### Band gap of CdI2 (P3m1) as a function of number of layers

The question is: what number of layers brings the band gap of CdI2 (P3m1) to 2.510 eV, to within 0.006 eV? The calculations use optB88-vdW in CP2K 2026.2. Runs can be done at 1, 2, 3 and 4 layers, and at no other setting.

The first setting tried is 4 layers, which gives 2.490 eV. The result of the first run, made at the edge of the range of settings, was below the target. This leaves settings on one side only. Of these, 2 layers is run next, with the result 2.508 eV. This lies within the tolerance around the target, and the search is complete after two runs.